### Adjusting biaxial strain in the (11-20) plane to reach a set density for Cd4Hg2SeS5 (P3m1)

The aim is to find the biaxial strain in the (11-20) plane at which the density of Cd4Hg2SeS5 (P3m1) comes to 5.73 g/cm³, within 0.01 g/cm³, using PBEsol calculations in Quantum ESPRESSO. The accessible settings are limited to 0, +1.5, +3 and +4.5 %, and no intermediate values can be run.

Starting at 0 %, the result is 5.90 g/cm³. Physically, stretching a crystal usually lowers its density. The value so far being too high, the next run uses +1.5 % and produces 5.81 g/cm³. Drawing a straight line through the last two results points to about +2.8 %. At +3 %, the nearest setting available, the result is 5.73 g/cm³. This is within the tolerance of the target, and the search ends.